In this example, runs with PBEsol in VASP are made at different settings of biaxial strain in the (001) plane until the strain normal to the plane of Sb4Te3Se3 (C2/m) lies within 0.2 % of 1.7 %. The setting can take only the values -2, -1, +1 and +2 %, and each run uses one of these.

Starting at −2 %, the calculation gives 2.2 %.

The current value is too high, and a crystal that is stretched in a plane usually gets thinner across it. Accordingly, −1 % is chosen next. It gives 1.0 %.

No setting meets the target. The target of 1.7 % lies between the results for −2 % and −1 %, which are neighbouring settings, but neither result is within the tolerance. The closest is −2 %, with 2.2 %. A straight line between the two results reaches 1.7 % at about −1.6 %.